Among 10 crystals of space group P4/mmm that contain oxygen, we look for one with a maximum atomic spin moment of 1.8 μB, to within 0.2 μB. Calculations use LDA in FLEUR MaX-R8.1, one candidate per run. The crystal structures had been relaxed with PBE before these calculations. For each candidate, the density of states near the Fermi level from earlier calculations is listed here.

```
candidate  DOS within 0.2 eV of the Fermi level (states/eV per atom)
TiNbPb2O6                                                      0.253
SrCaFe2O6                                                      0.234
SrFeCO2                                                        0.407
Ca2NbFeO6                                                      0.299
MnCdO2                                                         0.153
CdCoO2                                                         1.254
Ca2NbMnO6                                                      0.175
Ca2NbVO6                                                       0.325
Mn2ZnCdO4                                                      0.217
SrCaRu2O6                                                      0.887
```

Earlier results for crystals of space group P4/mmm that contain oxygen point to a trend. A higher density of states near the Fermi level mostly comes with a smaller maximum atomic spin moment, so we pick candidates accordingly. The calculation for Mn2ZnCdO4, our first candidate, gives a maximum atomic spin moment of 4.3 μB. The value is above the target. A higher density of states near the Fermi level is therefore sought, and SrFeCO2 (0.407 states/eV per atom) is calculated next, giving 1.8 μB. This crystal meets the target, and the search ends after two runs.